### The biaxial strain in the (001) plane that gives ScN (rock salt) a chosen maximum zone-centre phonon frequency without LO shift

The target is a maximum zone-centre phonon frequency without LO shift of 342.43 cm⁻¹ for ScN (rock salt), within 5.00 cm⁻¹. The setting to vary is biaxial strain in the (001) plane. Each run uses PET-OMat-S in UPET 0.3.1. The settings at which a calculation may be performed are restricted to -3, -2, -1 and 0 %.

The search begins at 0 %. There the value is 278.12 cm⁻¹.

The first value was too low. It came from a setting at the end of the range. Every other setting lies on the same side. We try -2 % and get 339.59 cm⁻¹.

This meets the target. The setting is -2 %, and the value is 339.59 cm⁻¹.